The question: which of 9 crystals of space group P-6m2 has a transverse speed of sound of 3.967 km/s, within 0.100 km/s? The transverse speed of sound is calculated with LDA in VASP, for one candidate at a time.

Each candidate's mean nearest-neighbour distance is already known from earlier work. Here they are.

```
candidate   mean nearest-neighbour distance (Å)
CsBa2PI2                                 3.3865
HfNbN2                                   2.1967
WMo3N4                                   2.1425
LaScO3                                   2.1902
CsBa2PBr2                                3.2836
SiGe                                     2.3706
Ba2AgAuBi2                               3.0634
Sc2AlGaO6                                1.9222
CsBa2PCl2                                3.2145
```

For crystals of space group P-6m2, earlier results link mean nearest-neighbour distance and transverse speed of sound. Where the mean nearest-neighbour distance is larger, the transverse speed of sound is mostly lower. That steers the search. We begin with CsBa2PBr2. It gives 1.690 km/s. Too low. The next candidate should have a smaller mean nearest-neighbour distance. We take HfNbN2 (2.1967 Å), which gives 4.009 km/s. This is the crystal we were looking for.